Tuning the density of CsCdF3 (cubic perovskite) by biaxial strain in the (001) plane

Goal: find the biaxial strain in the (001) plane at which the density of CsCdF3 (cubic perovskite) reaches 5.547 g/cm³, within 0.010 g/cm³. Calculated with PBEsol in VASP. We can compute at -2, -1, 0, +1 and +2 % and at no other settings.

First calculation at -1 % gives 5.691 g/cm³. +1 % is next, because stretching a crystal usually lowers its density and the value so far is too high. It gives 5.542 g/cm³. That is within the tolerance. We stop here. Interpolating between runs, exactly 5.547 g/cm³ would come at about +0.93 %.